**Finding a chosen effective hole mass among crystals of space group R3m**

The target is an effective hole mass of 0.48 mₑ, within 0.02 mₑ. There are 10 crystals of space group R3m to choose from. Candidates are calculated one by one, using PBE in VASP.

The minimum direct gap of every candidate is known from earlier calculations. Here they are.

| candidate | minimum direct gap (eV) |
|---|---|
| Zn6HgTe7 | 0.36 |
| Zn3CdSe4 | 0.73 |
| Mg4TeSeS2 | 1.34 |
| Mg2Zn5SeS6 | 1.71 |
| Al2GaIn4P7 | 0.73 |
| GaAl3As4 | 1.05 |
| Mg4CdS5 | 2.25 |
| Al8P7N | 0.78 |
| SnC | 0.68 |
| YSc2Ga2N5 | 1.49 |

Among crystals of space group R3m, a larger minimum direct gap mostly goes with a larger effective hole mass. Earlier results show this. We use it to pick the next candidate. Start with Al8P7N. The calculation gives 0.44 mₑ. The result is below the target. A crystal with a larger minimum direct gap is needed. GaAl3As4 has a minimum direct gap of 1.05 eV, and it gives 0.18 mₑ. GaAl3As4 shows the limits of the guide. Its result is further from the target. The minimum direct gap does not explain everything. The search goes on. Since the result is too low, the next candidate has a larger minimum direct gap. Mg4CdS5, with 2.25 eV, gives 0.64 mₑ. Use a straight line through the two latest results. It suggests a minimum direct gap of about 1.83 eV. The nearest candidate left is Mg2Zn5SeS6, at 1.71 eV. It gives 0.64 mₑ. Too high. The next candidate needs a smaller minimum direct gap. That is Mg4TeSeS2, at 1.34 eV. Its result is 0.47 mₑ. That is close enough to 0.48 mₑ. So this crystal is the answer. It took five runs.